## Strain along [010] under uniaxial stress as a control on the density of Al5Rh (Amm2)

Using PBEsol in GPAW 26.7.0, we look for the strain along [010] under uniaxial stress that brings the density of Al5Rh (Amm2) to 4.32 g/cm³, allowing a tolerance of 0.01 g/cm³. Calculations are available only at the following settings: -1.5, 0, +1.5 and +3 %.

We begin at 0 %, where the calculation yields 4.36 g/cm³.
The current value is too high, and the physics offers a clear guide here: stretching a crystal usually lowers its density. Following this, the search turns to +1.5 %, where the value is 4.32 g/cm³.
With the result now inside the tolerance, the search ends. It required two runs in all.